We determine at what biaxial strain in the (0001) plane the volume per atom of Te (P3_121) comes to 31.021 Å³ within a tolerance of 0.080 Å³. The calculations are carried out with PBE+D3(BJ) in Quantum ESPRESSO 7.5. Runs are available at -2, -1, 0, +1 and +2 % and at no other setting.

We begin at 0 %, where the calculation yields 31.800 Å³. As the current result is too high and stretching a crystal usually gives it more volume, the search continues on the side this indicates, with -1 %. That run gives 31.400 Å³. The linear estimate from the last two runs places the target at roughly -1.9 %, so the next run is made at -2 %, the nearest setting available. It gives 31.003 Å³. Since this falls inside the tolerance, the search ends, after three runs in total.

The runs described above are listed in the table below in the order in which they were carried out.

| strain (%) | volume per atom (Å³) |
|---|---|
| 0 | 31.800 |
| -1 | 31.400 |
| -2 | 31.003 |